### Finding the right pressure for the lattice parameter a of LiZnPS4 (I-4)

You wanted to know what pressure brings the lattice parameter a of LiZnPS4 (I-4) to 5.73 Å, give or take 0.01 Å. I ran r2SCAN calculations in the unnamed code to find out. I should mention that I'm limited to 0, 0.5, 1 and 2 GPa, and runs at any other setting aren't possible.

At 1 GPa, the starting point, the result was 5.71 Å.

So far the value had come out too low. As pressure usually shortens the lattice parameters, the sensible next step was 0.5 GPa, and that run gave 5.74 Å.

That falls within the tolerance, so no further runs were needed.